Search for the biaxial strain in the (0001) plane that brings the in-plane stress of AlGaSbAs (P3m1) to -2.27 GPa, within 0.20 GPa, using PET-OMat-S calculations in UPET. Calculations are limited to the settings -1.6, -0.8, +0.8 and +1.6 %.

Began at +1.6 % and got 1.87 GPa. As the value is too high and more stretching needs more tensile stress, the search moves to +0.8 %. This gives 0.97 GPa.

The last two runs, joined by a straight line, meet the target at roughly -2.08 %. Using -1.6 %, the nearest available, gives -2.15 GPa. Inside the tolerance, so search finished. Total: three runs.